Share of S replaced by I as a control on the maximum gap near the Fermi level of MoS2 (sheet)

We ask at which share of S replaced by I the maximum gap near the Fermi level of MoS2 (sheet) reaches 0.978 eV, within 0.030 eV, and answer with WC calculations in PySCF. The structures come from an earlier relaxation with r2SCAN. The answer has to come from a fixed set of settings, because runs are possible only at 0, 4.17, 7.14 and 12.5 %.

We start with 7.14 % and obtain 1.250 eV.

The value lies above the target. A single run gives no direction, so we add a second run at 0 %, which gives 1.580 eV.

A straight line through the last two runs reaches the target at about 13.0 %. The nearest available setting is 12.5 %, which gives 0.996 eV.

This is within the tolerance, so the search stops here.